Finding the biaxial strain in the (0001) plane that gives ThNi5 (P6/mmm) a chosen density

We want the density of ThNi5 (P6/mmm) at 10.695 g/cm³, within 0.020 g/cm³. Calculations with PBEsol in the unnamed plane-wave code tell us which biaxial strain in the (0001) plane achieves this. The answer has to come from a fixed set of settings, because runs are possible only at -0.75, 0, +0.75 and +1.5 %.

The first run, at 0 %, gives 10.795 g/cm³.

So far the result is too high. We know that stretching a crystal usually lowers its density. This points us to +0.75 %, and the run there gives 10.694 g/cm³.

We are now within the tolerance, so no further run is needed. The search takes two runs in total.